Tuning the volume per atom of Cs2LiAsI6 (P4/mmm) through the biaxial strain in the (001) plane

To find the biaxial strain in the (001) plane at which Cs2LiAsI6 (P4/mmm) attains a volume per atom of 40.361 Å³, within 0.080 Å³, we performed a series of PET-MAD-S 1.6 calculations with UPET 0.3.1. Since runs are possible only at 0, +1, +2 and +3 %, the answer is restricted to these values.

The search started from +1 %, which gives a value of 40.922 Å³. It is known that stretching a crystal usually gives it more volume. As the current result was too high, this pointed to 0 % as the next setting, and the run there gave 40.389 Å³. This value lies within the tolerance, so the search was complete after two runs.